For KLaHf2O6 (P4/mmm), the pressure giving a density of 7.72 g/cm³, within 0.01 g/cm³, is located through MACE-MPA-0+D3(BJ) calculations in MACE. The answer must come from runs at 0, 1.5, 3 and 6 GPa, since these are the only settings that can be computed.

At 0 GPa, the result is 7.59 g/cm³. The value is too low. Since pressure raises the density, the next run uses 3 GPa, which gives 7.72 g/cm³. With this result inside the tolerance, the search ends. It took two runs.